## Finding the strain along [001] under uniaxial stress that gives CuO (P4_2/mmc) a chosen Fermi velocity

At which strain along [001] under uniaxial stress does the Fermi velocity of CuO (P4_2/mmc) reach 2.939 ×10⁵ m/s, within 0.006 ×10⁵ m/s? We answer this with PBEsol calculations in FLEUR. All structures enter these calculations after a prior relaxation with PBE. Our calculations admit no settings other than -1.2, 0, +1.2 and +2.4 %.

We start the search at +1.2 %, which gives 2.973 ×10⁵ m/s. The value exceeds the target, and one point alone gives no direction. We therefore run at -1.2 % and find 3.052 ×10⁵ m/s.

A straight line through the two latest runs meets the target near +2.2 %. The closest setting on offer is +2.4 %. It returns 2.941 ×10⁵ m/s. Here the result reaches the target of 2.939 ×10⁵ m/s within the tolerance, and the search ends.